## LiCl (rock salt): the share of Cl replaced by Br required for a given mean nearest-neighbour distance

For LiCl (rock salt), the share of Cl replaced by Br was sought at which the mean nearest-neighbour distance equals 2.67 Å, within 0.01 Å. The answer was obtained from PET-OMAD-S calculations in UPET 0.3.1. Runs can only be carried out at the following settings: 0, 25, 50, 75 and 100 %.

A value of 2.58 Å was obtained from the first run, at 25 %.

Too low a value was obtained, and one run does not show which way to go. A second run at 50 % gave 2.62 Å.

The last two runs, joined by a straight line, reach the target at about 81 %. The run at 75 %, the nearest available setting, gave 2.67 Å.

This agrees with the target of 2.67 Å within the tolerance. In total, three runs were made.